Locating a required band gap among crystals that contain germanium

The question is which of 10 crystals that contain germanium has a band gap of 1.4 eV, within 0.1 eV. The band gap is calculated for one candidate at a time with HSE06 in VASP 6.6.1. Structural relaxation had been performed separately, with rev-vdW-DF2, before the values reported here were computed.

The mean atomic mass is already known for each candidate and is listed in the following table.

| candidate | structure | mean atomic mass (u) |
|---|---|---|
| ZnGeSeS | P-6m2 | 62.3 |
| GeSn2Se3S3 | P3m1 | 71.5 |
| GeSnS2 | Cmc2_1 | 63.9 |
| GeTe3S | Cm | 97.5 |
| MgSi2GeO6 | R3 | 24.9 |
| Mo2GePbTe6 | R3 | 123.7 |
| InGe2SbS5 | P3m1 | 60.2 |
| GeBiSbTe4 | R3m | 130.5 |
| GeSb2Te4 | R-3m | 118.1 |
| GeSe | R3m | 75.8 |

Among crystals that contain germanium, earlier results indicate that a higher mean atomic mass mostly goes with a smaller band gap. The search uses this as a guide.

1. The search starts with Mo2GePbTe6, for which the calculation gives 0.0 eV.
2. As the value is too low, a candidate with a lower mean atomic mass is selected, namely GeSe, with 75.8 u. Its result is 0.7 eV.
3. On a linear estimate from the last two results, the target corresponds to a mean atomic mass of about 27.9 u. The nearest remaining candidate is MgSi2GeO6, with 24.9 u. It gives 4.2 eV.
4. From the last two results, a straight line gives a mean atomic mass of about 65.6 u as the estimate for the target. The candidate closest to it among those remaining is GeSnS2 (63.9 u), for which the calculation gives 1.4 eV.

The crystal thus meets the target of 1.4 eV, and the search concludes.